### Finding the pressure at which InCuO2 (R-3m) has a given density

We want the density of InCuO2 (R-3m) to be 6.201 g/cm³, within 0.010 g/cm³. The question is which pressure gives this. Calculations with PBE in VASP answer it. A calculation is possible at 0, 1.5, 3 and 6 GPa, but at no other setting.

The first run is at 0 GPa. It gives 6.117 g/cm³. We have a value that is too low. It is known that pressure raises the density. This points to 1.5 GPa as the next setting. That run gives 6.197 g/cm³. This meets the target of 6.201 g/cm³ within the tolerance. The search took two runs.